The task: find the share of Ta replaced by Nb at which TaGe2 (P6_222) has a lattice parameter c of 6.9157 Å, to within 0.0020 Å. We compute with MACE-MPA-0 in MACE 0.3.16. Only 0, 33.3, 66.7 and 100 % are available as settings for the runs.

A first run at 33.3 % returns 6.8915 Å. This falls short of the target, and one point cannot tell the direction. A second run at 66.7 % gives 6.9035 Å.

Still short of the target, we step further to 100 %, which returns 6.9166 Å. We accept this result, since it falls within the tolerance around the target 6.9157 Å. The search ends after three runs.